The task here is to find the pressure at which the volume per atom of GaInSeS (P3m1) comes to 23.065 Å³, within 0.100 Å³. We answer it by calculation with PET-OMat-S+D3(BJ) in UPET. Only a discrete set of settings can be examined here, namely 0, 1, 2, 3 and 4 GPa.

We begin at 0 GPa and obtain 25.375 Å³.
The value so far is too high. Since pressure lowers the volume per atom, the next setting lies on the side that corrects this, and it is 2 GPa. It gives 24.029 Å³.
By a linear estimate from the two latest runs the target lies at about 3.4 GPa, so the next run is made at 3 GPa, the nearest setting available. It gives 23.525 Å³.
A linear estimate from the last two runs places the target near 3.9 GPa. We take the nearest available setting, 4 GPa, and obtain 23.084 Å³.
This lies within the tolerance of the target, so the search ends after four runs.